At which thickness of a film with (111) faces does the work function of NiCu2 (fluorite) reach 5.208 eV, within 0.005 eV? I answered this with vdW-DF-cx calculations in VASP. I used structures that had already been relaxed with PBE. The only settings available for runs are 9.5, 12.7, 15.9 and 19 Å.

Starting at 19 Å, I get 5.149 eV. Since the starting setting was already an extreme one and the result was too low, I could only move in one direction. The next run, with 12.7 Å, gives 5.206 eV. That is within the tolerance, so the search ends here.